The task is to find, among 12 crystals of two elements, a crystal whose band gap is 6.259 eV, with a tolerance of 0.300 eV. Each candidate is calculated in turn using HSE06+D3(BJ) in the unnamed plane-wave code. Before these calculations, the structures were relaxed with PBE.

The candidates, with their known mean atomic mass, are listed in the following table.

| candidate | mean atomic mass (u) |
|---|---|
| SnC (zinc blende) | 65 |
| Al2O3 (R-3) | 20 |
| Al2O3 (C2/m) | 20 |
| AlP (wurtzite) | 29 |
| SnC (R3m) | 65 |
| ScN (rock salt) | 29 |
| SiO2 (rutile) | 20 |
| Al2O3 (R-3c) | 20 |
| Al2O3 (R3m) | 20 |
| Ga2O3 (R-3c) | 37 |
| Nb2S5 (C2) | 49 |
| HfO2 (P2_1/c) | 70 |

Earlier results for crystals of two elements show that those with a higher mean atomic mass mostly have a smaller band gap. This guides the choice of the next candidate.

1. For the first candidate, ScN, the band gap comes out at 0.927 eV.
2. Since the value falls short of the target, the next candidate should have a lower mean atomic mass. This is Al2O3 (C2/m), at 20 u, which yields 6.275 eV.

This crystal is therefore the one we were looking for, and no further candidates need checking.